In this example we search 10 crystals that contain bismuth for a formation energy of -1.44 eV/atom, allowing 0.06 eV/atom, and we calculate the formation energy of one candidate at a time with PBEsol in GPAW. From earlier calculations we already know the volume per atom of each candidate, as listed in the following table.

| candidate | volume per atom (Å³) |
|---|---|
| NaBiS2 (R-3m) | 23.429 |
| NaPb2BiO6 (P4mm) | 15.757 |
| AgBiSeS (P2_1/m) | 22.476 |
| AlRuBi2O6 (C2/m) | 11.671 |
| BiSbTe3 (C2) | 32.107 |
| NbBiTe4 (Pmn2_1) | 30.251 |
| Ni3CuSn2Bi (Cm) | 16.787 |
| SrTaPbBiO6 (Cm) | 16.507 |
| Pt2BiP3 (P2_1) | 17.748 |
| Al3Bi2As (P3m1) | 28.764 |

Since earlier results for crystals that contain bismuth mostly pair a larger volume per atom with a higher formation energy, we can use the volume per atom to steer the search among these candidates.

Our first choice is Pt2BiP3, for which we obtain -0.46 eV/atom.

This is too high, so a crystal with a smaller volume per atom is chosen next: AlRuBi2O6, with a volume per atom of 11.671 Å³. It gives -1.45 eV/atom.

That falls within the tolerance, so the search ends here with this crystal after two runs.